Target work function for Ti4CN (Cmmm): search over the thickness of a film with (100) faces

The aim is to find the thickness of a film with (100) faces at which Ti4CN (Cmmm) has a work function of 3.780 eV, to within 0.008 eV. Calculations use PBE in Quantum ESPRESSO. Runs are possible only at 3.5, 7.1, 10.6 and 14.1 Å.

The first run, at 10.6 Å, gives 3.617 eV. This is too low. One run does not show which way to go, so a second run is made at 7.1 Å. It gives 3.639 eV. The step helped but was not enough. A run further on, at 3.5 Å, gives 3.783 eV. This lies within the tolerance. The search stops here, after three runs.

All runs described above are listed here in order.

```json
[
  {"thickness (Å)": 10.6, "work function (eV)": 3.617},
  {"thickness (Å)": 7.1, "work function (eV)": 3.639},
  {"thickness (Å)": 3.5, "work function (eV)": 3.783}
]
```